## Finding a crystal with a given shear modulus among crystals that contain gallium

Which of 8 crystals that contain gallium has a shear modulus of 101.74 GPa, within 2.00 GPa? To answer this, the shear modulus of one candidate after another is calculated with PBE+rVV10L in VASP 6.6.1.

For each candidate, the mean nearest-neighbour distance has been computed before. The following table lists these values.

| candidate | structure | mean nearest-neighbour distance (Å) |
|---|---|---|
| GaN | zinc blende | 1.964 |
| Ga2AsP | P-4m2 | 2.410 |
| Sc3GaSi | Pm-3m | 2.681 |
| GaP | zinc blende | 2.374 |
| Sc3GaGe | Pm-3m | 2.706 |
| Sc3GaC | Pm-3m | 2.420 |
| GaSb | zinc blende | 2.677 |
| GaAs | zinc blende | 2.478 |

Earlier results for crystals that contain gallium show that those with a larger mean nearest-neighbour distance mostly have a lower shear modulus. This trend guides the choice of the next candidate.

1. The search starts with GaSb. Its calculated shear modulus is 28.09 GPa.
2. As the result falls short of the target, we turn to a crystal with a smaller mean nearest-neighbour distance, namely GaN (1.964 Å), which yields 102.75 GPa.

The result falls within the tolerance, so this crystal is the one sought, found after two runs.